Screening crystals of space group C2/m for a chosen net spin moment per atom

This part of the report searches 12 crystals of space group C2/m for one with a net spin moment per atom of 0.362 μB, within 0.070 μB, and the net spin moment per atom of each candidate is calculated in turn with r2SCAN in VASP 6.6.1. For the structures, I used geometries that had been relaxed earlier with PBEsol.

The density of states near the Fermi level of each candidate is already known from earlier calculations and is listed in the table below.

```
candidate  DOS within 0.2 eV of the Fermi level (states/eV per atom)
CoNi2Cu                                                          0.9
MnCrB8                                                           0.1
Fe6Ru                                                            0.7
FeNi                                                             0.7
Mn2Fe3                                                           1.0
Co5Ir                                                            0.9
CrNiB8                                                           0.3
AlFeBi2O6                                                        0.3
TaMnGe4                                                          0.4
NiPd                                                             1.1
Ni2PdPt                                                          0.7
Co3Se4                                                           0.5
```

Previous results for crystals of space group C2/m reveal a tendency for a higher density of states near the Fermi level to accompany a larger net spin moment per atom, and the candidates were chosen with this in mind.

Starting with MnCrB8, the net spin moment per atom comes out as 0.071 μB.

Since the result is too low, I chose a crystal with a higher density of states near the Fermi level next, namely CrNiB8 (0.3 states/eV per atom), and it gives 0.132 μB.

According to a straight line through the last two results, a density of states near the Fermi level of about 1.1 states/eV per atom should meet the target. The closest of the remaining crystals is NiPd, with 1.1 states/eV per atom, which gives 0.575 μB.

This is too high, so the next candidate should have a lower density of states near the Fermi level: Mn2Fe3, with a density of states near the Fermi level of 1.0 states/eV per atom, which gives 1.799 μB.

This does not fit the rule of thumb, since the result for Mn2Fe3 is further from the target, which means that more than the density of states near the Fermi level is involved, and the search continues. Because the last result is too high, TaMnGe4 was taken next, as its density of states near the Fermi level of 0.4 states/eV per atom is lower, and the calculation gives 0.339 μB.

This meets the target of 0.362 μB within the tolerance, so the search ends with this crystal after five runs.